Target: a band gap of 4.024 eV for H4CSN2 (P2_1/c), within 0.030 eV, to be reached by adjusting the pressure. Runs use vdW-DF-C09 in SIESTA. Structures were relaxed beforehand with HSE06+D3. Calculations are available at 0, 2, 4 and 8 GPa and at no other settings.

Run one is at 0 GPa and gives 4.297 eV.

The first run used an extreme setting and gave a value that is too high, so only settings on one side remain. Next is 4 GPa, which gives 4.006 eV. That meets the target of 4.024 eV: 4 GPa gives 4.006 eV.